The goal is a crystal with an electron affinity of 3.511 eV. A deviation of up to 0.080 eV is accepted. There are 12 single layers to choose from. We calculate them one by one with HSE06@PBE in GPAW 26.7.0. All structures were first relaxed with PBEsol. The calculations here used those structures.

The following table lists the band gap of the candidates. All values come from earlier calculations.

```
candidate    band gap (eV)
ZrHf2Se2S4             1.6
PbPTe3                 1.5
CdBiClO2               4.3
Al8Te2Se5S             2.5
BiBr3                  3.8
PbSO4                  5.3
WMo3S8                 2.3
ZrIN                   1.7
ZrSn2Se6               1.2
ZrHfS4                 2.0
MgAl2S4                3.2
GaIn5Te4Se2            2.2
```

For single layers, a larger band gap mostly goes with a smaller electron affinity. The search uses this trend to pick candidates.

We start with MgAl2S4. The calculated electron affinity is 2.843 eV. This is too low. So a crystal with a smaller band gap is next: ZrHfS4, with a band gap of 2.0 eV. It gives 4.842 eV. A straight line through the last two results puts the target at a band gap of about 2.8 eV. Of the crystals left, Al8Te2Se5S comes nearest, with 2.5 eV. It gives 3.565 eV. The crystal matches the target within the tolerance. The search ends.